### Adjusting the biaxial strain in its plane until Ga4TeSeS2 (single layer) has the required film height

The question is which biaxial strain in its plane gives Ga4TeSeS2 (single layer) a film height of 4.86 Å, to within 0.01 Å. I answered it with PET-MAD-S 1.6 calculations in UPET. Runs are only available at 0, +1, +2 and +4 %.

First run at +2 %, result 4.83 Å. That falls short, and the direction isn't clear from one run. At +4 % I get 4.76 Å.

Drawing a straight line through the last two results gives about +1.1 %. At +1 %, the closest setting, the result is 4.86 Å. That meets the target: +1 % gives 4.86 Å, against 4.86 Å, after three runs.